A search of crystals that contain nitrogen for a prescribed density

Among 14 crystals that contain nitrogen, we seek a crystal whose density equals 5.82 g/cm³ to within 0.20 g/cm³. Candidates are calculated one after the other with PET-OMat-S, using UPET 0.3.1. The table below gives the known mean atomic mass of every candidate.

| candidate | structure | mean atomic mass (u) |
|---|---|---|
| Ti4NbCrN6 | P-3m1 | 35.03 |
| Zr3VN4 | Cmmm | 47.58 |
| TiVCN | P3m1 | 31.21 |
| YIn5N6 | C2/m | 62.25 |
| Nb4VRuN6 | P3m1 | 50.64 |
| Mn3Co3Ni2N2 | Pmmm | 48.70 |
| Al2N | I4_1/amd | 22.66 |
| CaLiN | Pnma | 20.34 |
| TiNb3CN3 | P4/mmm | 47.58 |
| Zr4TiN5 | C2/m | 48.28 |
| Hf3Ge3N8 | C2 | 61.82 |
| ZrMoN2 | P312 | 53.80 |
| Y3AlInN5 | R3m | 47.86 |
| GaAlN2 | P4/mmm | 31.18 |

Among crystals that contain nitrogen, a higher mean atomic mass has mostly gone with a higher density in earlier results, and the choice is made accordingly.

The first candidate is CaLiN, whose density comes out as 2.35 g/cm³. This is too low, so a crystal with a higher mean atomic mass is taken next: Zr3VN4, with a mean atomic mass of 47.58 u. It gives 6.92 g/cm³. Since the value is too high, the search moves to a lower mean atomic mass and takes TiVCN (31.21 u), which yields 5.44 g/cm³. A straight line through the two latest results reaches the target at a mean atomic mass near 35.41 u. With 35.03 u, Ti4NbCrN6 is the nearest remaining candidate and gives 6.00 g/cm³. With this result the search among the crystals is complete, after four runs.